A wanted volume per atom among crystals that contain titanium

The search covers 15 crystals that contain titanium and looks for a volume per atom of 15.92 Å³ ± 0.30 Å³. Each candidate gets its own PBE calculation in VASP.

For every candidate, the mean atomic mass is known in advance:

| candidate | mean atomic mass (u) |
|---|---|
| TiMnO3 (R-3) | 30 |
| TiMnCr (Amm2) | 52 |
| HfTiNb2O8 (C222) | 45 |
| HfTi2O6 (P-3m1) | 41 |
| Ti5Al2C3 (R-3m) | 33 |
| TiSiO4 (Cmmm) | 23 |
| CaTi2PbO6 (Amm2) | 44 |
| Ti3WCN3 (P3m1) | 48 |
| Ti2Nb2Ni2C (I-4m2) | 59 |
| SrTi2PbO6 (P4mm) | 49 |
| HfTiIn2Si2 (P-3m1) | 85 |
| TiNbO4 (I-4m2) | 34 |
| TiW2Si2C5 (R3m) | 53 |
| Ti4Ge3C (Pm) | 53 |
| TiTaRu2 (Heusler) | 108 |

The choice follows a trend seen in earlier results for crystals that contain titanium. Those with a higher mean atomic mass mostly have a larger volume per atom.

The first candidate is TiMnO3, with a volume per atom of 10.94 Å³.

Since the value is too low, we choose Ti2Nb2Ni2C, whose mean atomic mass is higher at 59 u. Its result is 13.83 Å³.

The linear estimate from the last two results is a mean atomic mass of about 80 u. The nearest remaining candidate is HfTiIn2Si2, at 85 u, which gives 18.58 Å³.

The search ends without a match. The results so far and the search rule place the wanted crystal at a mean atomic mass between 59 u and 85 u, but no untried candidate falls in that range. The closest result is that of Ti2Nb2Ni2C, at 13.83 Å³.